## Target band gap of BaLiF3 (cubic perovskite) and the corresponding strain along [001] under uniaxial stress

A band gap of 8.81 eV, within 0.01 eV, was sought for BaLiF3 (cubic perovskite) by varying the strain along [001] under uniaxial stress. All runs were performed with HSE06@PBE in GPAW 26.7.0. Prior to these calculations, the structures were relaxed with PBEsol. Results can be obtained at 0, +1, +2 and +3 %, and at no other settings.

The first run, at 0 %, gave 8.90 eV. Since the first run, at the outermost setting, gave too high a value, only one direction was left open. Accordingly, +2 % was examined next, and 8.73 eV was obtained. A linear estimate from the last two runs places the target near +1.1 %. The run was made at +1 %, the closest setting available, and gave 8.81 eV. This lies within the tolerance, and the search was ended after three runs.